For In8Sb3As2P3 (Pm), the formation energy is to be brought to -0.2278 eV/atom, within 0.0100 eV/atom, by choosing the share of In replaced by Al. Calculations with PET-OMAD-S in UPET 0.3.1 at different settings settle the question. Here the available settings are 0, 12.5, 62.5, 87.5 and 100 %, and results exist for no others.

The search opens with a run at 12.5 %, which gives -0.1474 eV/atom. That lies above the target. To learn which way to move, we add a run at 87.5 %, which gives -0.2857 eV/atom. On a straight line through the last two points, the target lies at about 56 %. The closest setting we can use is 62.5 %, and there the result is -0.2341 eV/atom. The result agrees with -0.2278 eV/atom to within the tolerance, and no further runs are needed.

Each run mentioned above appears once in the table that follows, in the order it was done.

| share replaced (%) | formation energy (eV/atom) |
|---|---|
| 12.5 | -0.1474 |
| 87.5 | -0.2857 |
| 62.5 | -0.2341 |